## Crystals of space group Pm-3m screened for a given volume per atom

Sought is a crystal among 13 crystals of space group Pm-3m whose volume per atom is 25.691 Å³ (within 0.800 Å³). Candidates are calculated one after the other with PBE, using VASP. For each candidate, the mean atomic mass is known beforehand. These values are listed here.

```
candidate,mean atomic mass (u)
Mg3MnNi8Sn4,67.0
Mg3ZnTe4,81.1
Ba3CdF8,56.4
Mg3CuO4,25.1
La3InB,108.5
ScZn3B,50.4
Fe9Co7,57.2
BaPb3Se4,134.4
Mg3SnSe4,63.4
CdCo3N,60.6
MgMn3Ni8Sn4,70.8
Ba3SbN,109.6
Sr3BiN,97.2
```

For crystals of space group Pm-3m, earlier results indicate that the volume per atom is mostly larger when the mean atomic mass is higher. This trend was applied when selecting candidates.

MgMn3Ni8Sn4 is calculated first, and its volume per atom comes out as 14.085 Å³.

Too low a value is found, so the search moves to a higher mean atomic mass. For Ba3SbN, with 109.6 u, 33.706 Å³ is obtained.

Fitting a straight line to the last two results gives a mean atomic mass of about 93.8 u. So Sr3BiN is next, at 97.2 u. Its result is 29.057 Å³.

Following a straight line through the last two results, a mean atomic mass of about 88.2 u should fit. Mg3ZnTe4, with 81.1 u, is the nearest remaining and gives 26.065 Å³.

With this, the sought crystal is found, and no further candidates were calculated.